### A search by minimum direct gap among crystals of three elements

Question: which of 13 crystals of three elements has a minimum direct gap of 7.4 eV, within 0.2 eV? The minimum direct gap is calculated with LAK in VASP, one candidate at a time. The atomic positions and cells were relaxed with PBEsol before this step.

The mean atomic mass of each candidate is already known:

| candidate | structure | mean atomic mass (u) |
|---|---|---|
| TiSiO4 | Imm2 | 23.3 |
| Zr3HfO8 | P-4m2 | 48.3 |
| GaInAs2 | Pmn2_1 | 83.6 |
| ZrTiSe4 | P-4m2 | 75.8 |
| Cs3TaO8 | I-42m | 59.0 |
| Pb7Se3S4 | R-3m | 129.7 |
| YScN2 | P4/mmm | 40.5 |
| ZnAl2Se4 | I-4 | 62.2 |
| ScAl2F9 | P4/mmm | 22.5 |
| HfTiO4 | Pmmm | 48.4 |
| MgCd2S3 | Immm | 57.6 |
| Cd5HgSe6 | P3m1 | 103.0 |
| SrTiO3 | I4/mcm | 36.7 |

In crystals of three elements, the minimum direct gap is mostly smaller where the mean atomic mass is higher. Earlier results show this, and we use it to choose.

For ZrTiSe4, the first candidate, the calculation gives 0.5 eV.

The last result is too low. So a crystal with a lower mean atomic mass is next: ScAl2F9, with 22.5 u. It gives 7.5 eV.

This crystal matches the target 7.4 eV. The search stops after two runs.